Calculations with PET-MAD-S 1.6 in UPET 0.3.1 were used to determine the biaxial strain in the (001) plane at which ZnPdRuPb (P4mm) attains a strain normal to the plane of 1.778 %, within 0.100 %. Only the settings -1.6, -0.8, +0.8 and +1.6 % are accessible in the present set of runs.

At −0.8 %, the initial calculation yields 0.775 %. At this stage the result was too low. It is known that a crystal that is stretched in a plane usually gets thinner across it, so −1.6 % was chosen next, giving 1.740 %. The result agrees with the target of 1.778 % within the tolerance, so the search stopped here.